The question for Li2TiWO6 (R3) is at which pressure its lattice parameter c reaches 13.824 Å, within 0.030 Å. We are answering it with PW91 calculations in SIESTA 5.4.2. For now, the set of settings we can run is limited to 0, 3, 6 and 9 GPa.

We started at 0 GPa and got 14.335 Å. So far the result is too high. Since pressure usually shortens the lattice parameters, we moved to 6 GPa next, and that gave 13.834 Å. With that inside the tolerance, we can stop. The search used two runs altogether.